For CaO (rock salt), the pressure giving an entropy at 298 K of 19.11 J/(K·mol of atoms), to within 0.20 J/(K·mol of atoms), was sought through a series of calculations with PBEsol in Quantum ESPRESSO. The runs were restricted to the following settings: 0, 4, 8, 12 and 16 GPa.

Starting at 0 GPa, the calculation returned 20.14 J/(K·mol of atoms). At the outermost setting, the first run had returned a value above the target. The search continued on the one remaining side with 8 GPa, which gave 18.25 J/(K·mol of atoms). The straight line through the two most recent results crossed the target near 4.4 GPa. At 4 GPa, the nearest available setting, the result was 19.10 J/(K·mol of atoms). With this value inside the tolerance, the search was complete after three runs.